Here the aim is to adjust the biaxial strain in the (0001) plane until the in-plane stress of Cd4Te3Se (P3m1) comes within 0.200 GPa of -1.067 GPa. Each run is a calculation with PBEsol in VASP. It should be kept in mind that runs are possible at -2, -1, +1 and +2 % and at no other settings.

We begin at +1 % and obtain 0.723 GPa. Our result is too high, and we use what is known to decide the next step. As more stretching needs more tensile stress, the appropriate setting is -2 %. With it we obtain -1.538 GPa. If we draw a straight line through the last two runs, it meets the target at roughly -1.4 %. We therefore take the nearest available setting, -1 %, and obtain -0.752 GPa. This search finds no suitable setting. The target of -1.067 GPa lies between the results of the neighbouring settings -2 % and -1 %, and both are outside the tolerance. The result of -1 %, -0.752 GPa, is the closer one. If we draw a straight line between the two results, it reaches the target at about -1.4 %.